Here the task is to find the strain along [111] under uniaxial stress that brings the Fermi velocity of Rh (fcc) to 6.289 ×10⁵ m/s, with a tolerance of 0.010 ×10⁵ m/s. The runs are done with r2SCAN in VASP. Keep in mind that the only settings I am able to compute are -1.2, 0, +1.2 and +2.4 %.

At −1.2 % I obtain 6.321 ×10⁵ m/s. My first run used a setting at one end of the range, and the value came out too high. That leaves settings on one side only, so I try 0 % next, which gives 6.290 ×10⁵ m/s. This is near enough to 6.289 ×10⁵ m/s, and the search is finished.